**Matching a wanted mean nearest-neighbour distance within crystals of space group R3m**

Which of 11 crystals of space group R3m has a mean nearest-neighbour distance of 2.478 Å, within 0.020 Å? The mean nearest-neighbour distance is computed one candidate at a time with PET-OMat-S in UPET. The table gives the mean atomic mass, known beforehand for all candidates.

| candidate | mean atomic mass (u) |
|---|---|
| Al2In3Sb4N | 89.95 |
| Mg5Hg3Se4S4 | 72.96 |
| ZnInAsTe | 95.68 |
| MgZn3O4 | 35.56 |
| CdSnSbP | 95.96 |
| Ga3In4P7 | 63.23 |
| GaInBiP | 106.12 |
| Al4As2PN | 37.84 |
| Nb2Si3Sn2C3 | 54.35 |
| CoCuPt2 | 128.16 |
| Ti3Co8W | 66.58 |

Among crystals of space group R3m, those with a higher mean atomic mass have mostly had a larger mean nearest-neighbour distance in earlier results. That guides which candidate to try.

Starting with GaInBiP: 2.534 Å. Above the target. A lower mean atomic mass is tried with CdSnSbP (95.96 u), which gives 2.621 Å. The result of CdSnSbP moved away from the target, so the mean atomic mass is only part of the picture. Since the value is too high, the next candidate is Ti3Co8W, whose mean atomic mass is lower (66.58 u). Result: 2.468 Å. It matches 2.478 Å, which ends the search after three runs.